For WMoO6 (P4cc), I searched for the biaxial strain in the (001) plane that brings the volume per atom to 14.03 Å³ ± 0.02 Å³. All runs used PBE in SIESTA. My runs are restricted to a fixed set of settings, namely -1, -0.5, 0, +0.5 and +1 %.

I began with a run at 0 %, which gave 13.81 Å³. At this point the result is too low. I know that stretching a crystal usually gives it more volume, so the next setting to try is +0.5 %. It gave 13.92 Å³. A straight line through the last two runs reaches the target at about +1.00 %. The nearest available setting is +1 %, which gave 14.04 Å³. The result lies within the tolerance of the target, so no further runs are needed.